For HfTeF2 (P4/mmm), we search for the biaxial strain in the (001) plane that gives a strain normal to the plane of -0.186 %, within 0.020 %, using PBEsol as implemented in VASP 6.6.1. We compute this quantity only at -2, -1, +1 and +2 %.

The first run, at +1 %, gives -0.088 %.

The value so far is too high. Since a crystal that is stretched in a plane usually gets thinner across it, the next run uses +2 %, which gives -0.176 %. The result meets the tolerance, and no further runs are needed.